Among 14 crystals of space group Immm, we looked for a density of 10.2 g/cm³ to within 0.2 g/cm³, calculating one candidate at a time with r2SCAN in the unnamed plane-wave code.

For each candidate, the mean atomic mass was known beforehand:

```
candidate,mean atomic mass (u)
La2TaN3O,73.8
VCu2,59.3
LaCr2B6,34.2
YSc2N3,36.8
SiSnPb2O8,57.4
Ti2GeSnO8,34.6
CoNi4Si10,38.3
Rh2Ir,132.7
Y2AlN3,41.1
Hf3SnO8,65.2
KAg2Cl3,60.2
Zr4GeO10,39.8
Hf3PbO8,72.6
CdPb2TeSe2,135.4
```

For crystals of space group Immm, earlier results indicated that the density is mostly higher where the mean atomic mass is higher. The choice was guided by this.

A first calculation for Ti2GeSnO8 gave 5.4 g/cm³.

The result fell short of the target, so we went to La2TaN3O, whose mean atomic mass of 73.8 u is higher. It gave 8.3 g/cm³.

Since the result was too low, we chose Rh2Ir, with a higher mean atomic mass (132.7 u). Its result was 15.9 g/cm³.

After three runs, the search was stopped. The earlier results and the search rule pointed to a mean atomic mass between 73.8 u and 132.7 u for a target of 10.2 g/cm³. No untried candidate lay in that interval, and the nearest value found was 8.3 g/cm³, for La2TaN3O.